### Search over biaxial strain in the (001) plane for a target mean nearest-neighbour distance of Re2MoO9 (P4/mmm)

For Re2MoO9 (P4/mmm), the biaxial strain in the (001) plane is varied until the mean nearest-neighbour distance is within 0.0020 Å of 1.9116 Å. All runs use PBE in VASP. No runs are provided outside the set -1.2, 0, +1.2 and +2.4 %.

A first calculation at 0 % gives 1.8902 Å. The current value is too low. Since stretching a crystal usually moves its atoms apart, the next setting is +2.4 %, which gives 1.9123 Å.

This is within the tolerance, and the search ends. The interpolated setting for exactly 1.9116 Å is about +2.32 %.